The aim is to find the share of Ca replaced by Nb at which the lattice parameter a of CaF2 (fluorite) reaches 5.431 Å, within 0.001 Å. Calculations with r2SCAN in the unnamed code are used to answer this. The choice is limited to 0, 5, 7.69 and 12.5 %, because runs were possible only at these settings.

At 12.5 %, the first calculation gives 5.419 Å. With the first run at the limit of the range and its value too low, only the settings on the far side were left to try. 7.69 % came next and gave 5.426 Å. From a straight line through the last two runs, the target should be reached near 4.3 %. The run at 5 %, the nearest available setting, gives 5.431 Å. This meets the target within the tolerance, which ended the search.

The complete set of runs, in the order in which they were made, is shown in the table below.

| share replaced (%) | a (Å) |
|---|---|
| 12.5 | 5.419 |
| 7.69 | 5.426 |
| 5 | 5.431 |